Among 10 crystals that contain aluminium, which one reaches a minimum direct gap of 3.133 eV, to within 0.090 eV? Candidates are calculated one by one with PBE in GPAW. Structural relaxation was done beforehand with PBEsol.

The candidates and their known mean atomic masses are:

```
candidate,structure,mean atomic mass (u)
Al5GaN6,P3m1,24.1
Al3BN4,C2/m,18.5
AlGa3S6,R3,42.9
YScAl2O6,R3,28.4
LaScAlBiO6,I-4,51.6
Al6GaInN8,C2/m,28.7
LaAlO3,cubic perovskite,42.8
Al2InAsP2,Imm2,50.9
Sc2AlGaO6,Cm,28.3
Al2AsP,F-43m,40.0
```

Earlier results for crystals that contain aluminium show that those with a higher mean atomic mass mostly have a smaller minimum direct gap. This guides the choice of the next candidate. Al2InAsP2 is calculated first and gives 1.247 eV. That is too low, so the next candidate should have a lower mean atomic mass: YScAl2O6, with 28.4 u. It gives 4.809 eV. The last two results, on a straight line, call for a mean atomic mass near 39.0 u. Al2AsP comes closest with 40.0 u and gives 1.414 eV. Since the value is too low, a lower mean atomic mass is needed. Al6GaInN8 has 28.7 u and gives 3.152 eV. That matches the target of 3.133 eV, and the search stops after four runs.